From a set of 10 crystals that contain silicon, a crystal with a volume per atom of 10.7 Å³, allowing a deviation of 0.1 Å³, is to be found. Each candidate is calculated individually in the unnamed plane-wave code at the revPBE level. For all candidates, the mean atomic mass is available in advance, as listed below.

```json
[
  {"candidate": "OsSi (CsCl type)", "mean atomic mass (u)": 109.16},
  {"candidate": "Ni2Si (Pnma)", "mean atomic mass (u)": 48.49},
  {"candidate": "CaSi2Sb2 (P-3m1)", "mean atomic mass (u)": 67.95},
  {"candidate": "NiSi2 (fluorite)", "mean atomic mass (u)": 38.29},
  {"candidate": "WSi2 (P6_222)", "mean atomic mass (u)": 80.00},
  {"candidate": "MoSi2 (I4/mmm)", "mean atomic mass (u)": 50.71},
  {"candidate": "Ni3Si (Cu3Au type)", "mean atomic mass (u)": 51.04},
  {"candidate": "CoSi2 (fluorite)", "mean atomic mass (u)": 38.37},
  {"candidate": "NiSi (P2_13)", "mean atomic mass (u)": 43.39},
  {"candidate": "Si3N4 (P-43m)", "mean atomic mass (u)": 20.04}
]
```

Among crystals that contain silicon, earlier results show that the volume per atom is mostly larger where the mean atomic mass is higher. The candidates are chosen with this in mind.

The search starts with CaSi2Sb2, which gives 25.8 Å³. The last result exceeds the target. A candidate with a lower mean atomic mass is therefore calculated: Si3N4 (20.04 u), which yields 10.2 Å³. The last result falls short of the target. A candidate with a higher mean atomic mass is therefore calculated: NiSi2 (38.29 u), which yields 13.6 Å³. The search was ended at this stage. According to the guiding rule and the values computed so far, a mean atomic mass between 20.04 u and 38.29 u would be required. None of the untried candidates has a mean atomic mass in that range. The closest value, 10.2 Å³, was obtained for Si3N4.